**Pressure as a control on the volume per atom of HfSnO4 (P-4m2)**

The task was to find the pressure that brought the volume per atom of HfSnO4 (P-4m2) to 10.212 Å³, within 0.050 Å³. Calculations were done with PBEsol in VASP. The available runs covered 0, 5, 10, 15 and 20 GPa and no other settings.

At 5 GPa, the first result was 10.894 Å³. So far the value had been too high. As pressure lowers the volume per atom, the search continued at 15 GPa, where the result was 10.431 Å³. From a straight line through the last two points, the target lay at about 19.7 GPa. The run at 20 GPa, the nearest setting, gave 10.239 Å³. The value was within the tolerance, which ended the search.

For reference, the table gives every run in the order it was made.

| pressure (GPa) | volume per atom (Å³) |
|---|---|
| 5 | 10.894 |
| 15 | 10.431 |
| 20 | 10.239 |